A surface energy of 2.62 J/m², within 0.09 J/m², is looked for among 10 films that contain ruthenium. Candidates are calculated singly with PBE in the unnamed code.

The mean nearest-neighbour distance of each candidate, known from earlier calculations, is listed in the table below.

| candidate | crystal structure | film | mean nearest-neighbour distance (Å) |
|---|---|---|---|
| RuS2(001) | Pnnm | 14.4 Å | 2.2588 |
| NbRuSb(110) | half-Heusler | 10.9 Å | 2.5886 |
| SrRuO3(001) | Pnma | 5.6 Å | 2.0349 |
| PtRu2(001) | Immm | 16.5 Å | 2.6538 |
| IrRu2(001) | C2/m | 12.5 Å | 2.6204 |
| Ru3Mo(0001) | P6_3/mmc | 10.7 Å | 2.6061 |
| CoNiRuGe6(11-20) | P3m1 | 4.1 Å | 2.4104 |
| TiRuO4(100) | Cmmm | 6.5 Å | 1.8890 |
| ZrNiRuSi2(100) | I-4m2 | 5.8 Å | 2.4048 |
| AlRu(110) | CsCl type | 4.2 Å | 2.5758 |

For films that contain ruthenium, earlier results indicate that the surface energy is mostly higher when the mean nearest-neighbour distance is larger. This trend was applied when selecting candidates.

For CoNiRuGe6(11-20), the first candidate, a surface energy of 0.92 J/m² is calculated. The result is below the target. IrRu2(001), whose mean nearest-neighbour distance is larger (2.6204 Å), is calculated next, and 3.13 J/m² is obtained. Following a straight line through the last two results, a mean nearest-neighbour distance of about 2.5719 Å should fit. AlRu(110), with 2.5758 Å, is the nearest remaining and gives 2.37 J/m². Since the value is too low, a larger mean nearest-neighbour distance is looked for. Ru3Mo(0001) (2.6061 Å) is chosen and gives 2.39 J/m². Search outcome: no match. According to the guiding rule and the values computed so far, the wanted crystal should have a mean nearest-neighbour distance in the range 2.6061 Å to 2.6204 Å. No candidate left untested falls within this range. The closest value, 2.39 J/m², was given by Ru3Mo(0001).